### Which of the crystals that contain platinum has the wanted density?

Which of 13 crystals that contain platinum has a density of 7.22 g/cm³, within 0.50 g/cm³? To answer this, we calculate the density with PBEsol in GPAW 26.7.0, one candidate at a time.

The table below gives the known mean atomic mass of each candidate.

| candidate | structure | mean atomic mass (u) |
|---|---|---|
| ZrPtSi2 | Pmc2_1 | 85.62 |
| ZnAl2Ga2Pt | R3m | 75.64 |
| Ga6CuPt | P-6m2 | 84.62 |
| PtRe | Pmma | 190.65 |
| Sr2PdPt3 | R-3m | 144.48 |
| Cs2PtBr6 | Fm-3m | 104.48 |
| Ni3PtGe4 | R3 | 82.71 |
| Ba2CdPtC6 | Fm-3m | 65.42 |
| Rb2PtTe2 | Immm | 124.24 |
| Pt4GePb | P-6m2 | 176.69 |
| CuPt3 | Cu3Au type | 162.20 |
| PtRh3 | Cu3Au type | 125.95 |
| MnNi2Pt | Pmm2 | 91.85 |

The choice is guided by earlier results for crystals that contain platinum. In these, a higher mean atomic mass mostly comes with a higher density.

First we calculate Ga6CuPt and obtain 8.37 g/cm³.

This is too high, so a crystal with a lower mean atomic mass comes next: ZnAl2Ga2Pt, with 75.64 u. It gives 7.23 g/cm³.

With this result the search ends: this crystal is the one that was looked for.